I want to know at what share of In replaced by Al the mean nearest-neighbour distance of InSb (zinc blende) comes to 2.70 Å, within 0.01 Å, and I determine this from LDA calculations run in VASP. For this check, calculations are possible at 0, 25, 50, 75 and 100 % only, and I cannot add intermediate settings.

Starting point: 100 %, with a result of 2.65 Å.

I began at one end of the available settings. The value was too low, so the only settings left to try were on one side, and I continued with 75 %. It gave 2.68 Å.

A linear estimate from the last two points puts the target near 58 %. I ran the closest setting, 50 %, and got 2.70 Å.

The result is within tolerance of the target, so no further runs are needed. Total: three runs.

Below is a summary of each run mentioned so far, kept in the order they were made.

```
share replaced (%)  mean nearest-neighbour distance (Å)
100                                                2.65
75                                                 2.68
50                                                 2.70
```